One candidate at a time, PBEsol calculations in the unnamed plane-wave code give the density of 13 crystals of space group Cc, until one reaches 4.9 g/cm³ within 0.1 g/cm³.

For all candidates, the mean atomic mass is known beforehand:

```
candidate	mean atomic mass (u)
CdAg2SnTe3S	107.71
ZnBeCdTe3	94.93
Ga2InAsP2	65.19
Ca2MgSe3	56.90
Ca2MgTe3	81.21
SiSnN2O	38.16
ZrSiN2O	32.66
NaH3SeO5	18.50
GaCdCuS3	56.98
In2TeS2	84.27
ZnSnAsP	72.50
AgHgAsS3	79.93
Ca2MgS3	33.44
```

Among crystals of space group Cc, a higher mean atomic mass mostly goes with a higher density, according to earlier results. This guides the choice of candidates.

First calculated is AgHgAsS3. Its density comes out as 6.2 g/cm³.

To lower the result, the search moves to a lower mean atomic mass, choosing Ca2MgSe3 (56.90 u). Its result is 3.0 g/cm³.

Drawing a straight line through the last two results places the target near a mean atomic mass of 70.57 u. Next is ZnSnAsP (72.50 u), which gives 5.1 g/cm³.

From the last two results, a linear estimate puts the target at about 71.01 u in mean atomic mass. Among those left, Ga2InAsP2 is nearest at 65.19 u, and its result is 4.8 g/cm³.

The value meets the target 4.9 g/cm³ within the tolerance, so this crystal is the result of the search.